A crystal with the wanted mean nearest-neighbour distance, picked from crystals that contain aluminium

Goal: find which of 11 crystals that contain aluminium has a mean nearest-neighbour distance of 2.4049 Å, within 0.0200 Å. We calculate the mean nearest-neighbour distance one candidate at a time with PBE in Quantum ESPRESSO 7.5.

The candidates with their known mean atomic mass:

| candidate | mean atomic mass (u) |
|---|---|
| HfAl2SnO6 (P4/mmm) | 45 |
| Al5SbAs3P (Imm2) | 51 |
| YScAl2Ga4N8 (I-4m2) | 36 |
| AlIn2BSb2As2 (Cmm2) | 83 |
| Sc2AlBi3 (P-6m2) | 124 |
| Sc2AlInN4 (P3m1) | 36 |
| Mn2AlGa2 (Cmmm) | 55 |
| Al5InAs3N3 (P3m1) | 43 |
| Sc5AlN6 (R3) | 28 |
| YAl2Si2 (P-3m1) | 40 |
| Al2GaAsP2 (P3m1) | 43 |

Among crystals that contain aluminium, a higher mean atomic mass mostly goes with a larger mean nearest-neighbour distance in earlier results. We use that to guide the choice. Starting with HfAl2SnO6: 1.9979 Å. Below target. Next is AlIn2BSb2As2, with a higher mean atomic mass (83 u). Result: 2.4046 Å. So this crystal is the one the search was after. Done after two runs.